Which of the 13 crystals that contain strontium reaches a band gap of 3.553 eV, within 0.200 eV? We answer this by calculating candidates one at a time with HSE06@PBE in GPAW 26.7.0. The crystal structures were relaxed beforehand with PBE, a different method from the one used for these values.

The candidates and their known mean atomic mass are listed in the table.

```
candidate      structure  mean atomic mass (u)
SrLuGaO4            I4mm                  56.6
Sr2HgSn           I4/mmm                 123.6
Sr2CaCl6          I4/mmm                  47.6
SrAg4PbO4             C2                  79.0
Sr2YInTe5         Cmc2_1                 113.0
SrCdF4            P4/mmm                  46.0
SrGaSnH             P3m1                  69.3
SrLi8MgB4O12        P2/m                  15.5
Sr4Zr2SnPbO12       P4/m                  52.5
Ba3SrO4            Pm-3m                  70.5
SrCaZr2O6           Pmm2                  40.6
SrHfO2F2             R3m                  56.0
Sr3CdPtO6           R-3c                  60.6
```

Among crystals that contain strontium, a higher mean atomic mass has mostly gone together with a smaller band gap in earlier results. That trend helps decide which candidate to try next.

1. A first run for SrCdF4 yields 5.973 eV.
2. Too high. We therefore moved to a higher mean atomic mass and took SrAg4PbO4, with 79.0 u. It yields 2.922 eV.
3. From a linear estimate through the last two points, the target corresponds to a mean atomic mass near 72.2 u. The closest candidate left is Ba3SrO4, at 70.5 u, which yields 3.626 eV.

This time the result is within the tolerance: Ba3SrO4 has 3.626 eV, found after three runs.